### Finding the strain along [0001] under uniaxial stress that gives Th2Sn3Bi3 (R-3m) a set volume per atom

UPET calculations with PET-OMat-S guide the search. The target is a volume per atom of 29.272 Å³ for Th2Sn3Bi3 (R-3m), within 0.030 Å³. We vary the strain along [0001] under uniaxial stress. Our data set gives results at -3, -1.5, 0, +1.5 and +3 % only.

At 0 % the calculation gives 29.096 Å³. Physics points the way here: stretching a crystal usually gives it more volume. With the value too low, we pick +3 %. The result is 29.480 Å³. The linear estimate from the last two runs is about +1.4 %. The nearest setting we can use is +1.5 %. The result is 29.279 Å³. The result is within the tolerance, so no further run is needed.

The table lists every run above in the order it was made.

```
strain (%)  volume per atom (Å³)
0                         29.096
3                         29.480
1.5                       29.279
```